Among 9 crystals that contain cobalt, which one comes to a volume per atom of 11.905 Å³, within 0.400 Å³? To find out, PBE calculations are run in VASP, one crystal at a time. Below, the candidates are listed with their known mean atomic masses.

```json
[
  {"candidate": "Co3Ni3WMo (P3m1)", "mean atomic mass (u)": 79.1},
  {"candidate": "LaYCo2Ge4 (Immm)", "mean atomic mass (u)": 79.5},
  {"candidate": "Zn8Co5 (I-43m)", "mean atomic mass (u)": 62.9},
  {"candidate": "CoAg (P4/nmm)", "mean atomic mass (u)": 83.4},
  {"candidate": "Ba2Mg3Hf2Co2 (P2/m)", "mean atomic mass (u)": 91.4},
  {"candidate": "ZnFeCoSi (F-43m)", "mean atomic mass (u)": 52.1},
  {"candidate": "NdCoB4 (Pbam)", "mean atomic mass (u)": 41.1},
  {"candidate": "CoCuSb4 (Fdd2)", "mean atomic mass (u)": 101.6},
  {"candidate": "Mn2Co3Pt3 (P-4m2)", "mean atomic mass (u)": 109.0}
]
```

Earlier results for crystals that contain cobalt show that those with a higher mean atomic mass mostly have a larger volume per atom. This guides the choice of the next candidate.

1. We start with Ba2Mg3Hf2Co2. Its volume per atom comes out as 25.189 Å³.
2. That is above the target, so the next candidate has a lower mean atomic mass: ZnFeCoSi, at 52.1 u. It gives 12.049 Å³.

The result is within the tolerance. This is the crystal we were searching for.